Below, the biaxial strain in the (001) plane is varied for Zr2HfTi2N5 (Immm) until its volume per atom lies within 0.01 Å³ of 10.88 Å³. The calculations were done in Quantum ESPRESSO 7.5 with PBEsol. Calculations are available only at the following settings: -1, -0.5, 0, +0.5 and +1 %.

The search begins with a run at 0 %. The result is 10.80 Å³. At this point the result is too low. It is known that stretching a crystal usually gives it more volume. The search therefore continues with +1 %, and the value becomes 10.95 Å³. A straight line through the two latest points meets the target at roughly +0.53 %, so the next run is at the nearest available setting, +0.5 %. It yields 10.87 Å³. With this result the target of 10.88 Å³ is met, and the search ends.